# Worked exercise: setting the minimum direct gap of YSc2Al3O9 (Cmmm) through the pressure

We wanted to find the pressure at which the minimum direct gap of YSc2Al3O9 (Cmmm) came to 2.032 eV, within 0.009 eV, and answered this with PBE calculations in GPAW 26.7.0. Calculations were limited to the settings 0, 2, 4 and 6 GPa.

We began at 4 GPa and obtained 2.057 eV.

Too high, but one run alone did not reveal which way to move. A run at 0 GPa followed and gave 1.966 eV.

Treating the last two results as lying on a straight line gave an estimate of about 2.9 GPa, so the next run was made at 2 GPa, yielding 2.012 eV.

Between 2 GPa and 4 GPa there were no further settings to try. The target, 2.032 eV, lay between their results, and both missed it by more than the tolerance. The closest result was 2.012 eV, from 2 GPa. A linear interpolation reached the target at about 2.9 GPa.

All runs from this exercise are collected in the following table in the order in which they were made.

```
pressure (GPa)  minimum direct gap (eV)
4                                 2.057
0                                 1.966
2                                 2.012
```